Locating a desired transverse speed of sound among crystals of space group Pmm2

To find a crystal with a transverse speed of sound of 3.4 km/s (tolerance 0.1 km/s) among 11 crystals of space group Pmm2, we calculated candidates individually with PET-OMat-S in UPET.

As a starting point, the following table gives the mean nearest-neighbour distance of each candidate from earlier calculations.

| candidate | mean nearest-neighbour distance (Å) |
|---|---|
| Co2Ni3PdRu2 | 2.548 |
| CuAuPtRu | 2.682 |
| Co2NiPtSi4 | 2.351 |
| RuMoSiGe | 2.573 |
| MgZnFeNi | 2.604 |
| Co3Cu2AgSn2 | 2.608 |
| FeCuAuPt | 2.669 |
| NbV5CoRh | 2.433 |
| HfCrN2 | 2.143 |
| Fe2Ni4PtIr | 2.522 |
| Zr2HfTiN4 | 2.233 |

In earlier results for crystals of space group Pmm2, those with a larger mean nearest-neighbour distance were mostly found to have a lower transverse speed of sound, and the candidates were selected accordingly. Starting with RuMoSiGe, we obtain a transverse speed of sound of 2.6 km/s. Next, NbV5CoRh was chosen for its smaller mean nearest-neighbour distance of 2.433 Å, since the previous value was too low. It yields 3.4 km/s. The search among crystals stopped here, with the sought crystal identified after two runs.